The aim was to find the share of Mg replaced by Cd at which the formation energy of Mg3Zn5O8 (Pm) reached −1.6980 eV/atom within 0.0300 eV/atom. This was determined from PBEsol calculations in VASP 6.6.1. The grid of settings comprised 0, 33.3, 66.7 and 100 % only.

The initial setting was 100 %, giving −1.2676 eV/atom. The starting run was made at the end of the available range, and its value was too high. Only settings on one side were left, and 66.7 % was tried next. It gave −1.4967 eV/atom. The straight line through the previous two runs crossed the target at about 37 %. At 33.3 %, the setting nearest to this, the value was −1.7117 eV/atom. This lay close enough to the target of −1.6980 eV/atom, and the search stopped after three runs.